At which pressure does the volume per atom of WP2 (C2/m) equal 14.53 Å³, within 0.03 Å³? Calculations with PET-OMat-S in UPET settle it. The search is limited to 0, 1.5, 3, 4.5 and 6 GPa. Runs cannot be made at any other setting.

First run: at 0 GPa, the value is 14.92 Å³. So far the result is too high. Since pressure lowers the volume per atom, the search moves to 3 GPa. That run gives 14.65 Å³. The last two runs suggest, on a straight line, a setting of about 4.3 GPa. The nearest available one is 4.5 GPa. At 4.5 GPa, the value is 14.53 Å³. That is close enough to 14.53 Å³. No further runs are needed.